# Finding the thickness of a film with (11-20) faces at which Ti2CO (R-3m) reaches a target surface energy

For Ti2CO (R-3m), which thickness of a film with (11-20) faces brings the surface energy to 2.93 J/m²? We accept a result within 0.01 J/m². Calculations are done with PBEsol, using GPAW. The available settings are 4.5, 6, 7.5 and 9 Å. No other values can be run.

Starting at 9 Å gives 2.83 J/m². As the first run was made at an end of the range and fell short, there is just one direction left to explore. Trying 7.5 Å gives 2.90 J/m². The value moved the right way. It is still short of the target. At 6 Å, further on, it is 2.93 J/m². Close enough. The search stops after three runs.

All runs so far are collected in the table below, in order.

| thickness (Å) | surface energy (J/m²) |
|---|---|
| 9 | 2.83 |
| 7.5 | 2.90 |
| 6 | 2.93 |